# Searching crystals of space group P-3m1 that contain chlorine for a given formation energy

The goal is to find, among 12 crystals of space group P-3m1 that contain chlorine, a crystal whose formation energy is -1.970 eV/atom to within 0.040 eV/atom. The formation energy was computed with PBEsol in GPAW 26.7.0, candidate by candidate. Earlier calculations give the following volume per atom for the candidates:

```
candidate,volume per atom (Å³)
KTlCl2,30.89
Cs2NaCl3,33.80
K2AgCl3,25.93
Sc3C2Cl,14.52
K2AuCl3,26.05
Cs5RbCl6,40.00
CsAgCl2,28.07
Cs2InCuCl6,27.48
Cs2AlCuCl6,26.12
Cs2GaCuCl6,26.51
Sc3Ge2Cl,20.22
Sc3Si2Cl,19.72
```

Looking at earlier results for crystals of space group P-3m1 that contain chlorine, those with a larger volume per atom tend to have a lower formation energy. I used that to pick candidates.

The first calculation is for K2AuCl3. It gives -1.254 eV/atom. That's too high, so next is a crystal with a larger volume per atom: Cs5RbCl6, at 40.00 Å³. It gives -2.021 eV/atom. Since the result is below the target, I picked a crystal with a smaller volume per atom, Cs2NaCl3 with 33.80 Å³, and got -1.922 eV/atom. After three runs, I have to report that the search came up empty. The results and the search rule both point to a volume per atom somewhere between 33.80 Å³ and 40.00 Å³, and there's no untried candidate in that interval. Cs2NaCl3's value of -1.922 eV/atom was the nearest we got.